Goal: a strain normal to the plane of -2.7 % (within 0.3 %) for Si5Sn (I-4m2), reached by changing the biaxial strain in the (001) plane. Calculations were done with LDA in VASP. Only the settings -3, -1.5, +1.5 and +3 % were available for the runs.

Starting at -1.5 %, we obtained 1.3 %. Because a crystal that is stretched in a plane usually gets thinner across it and the last result was too high, the next setting followed directly: +3 %. Its run gave -2.7 %. The value was within the tolerance, so we stopped after two runs.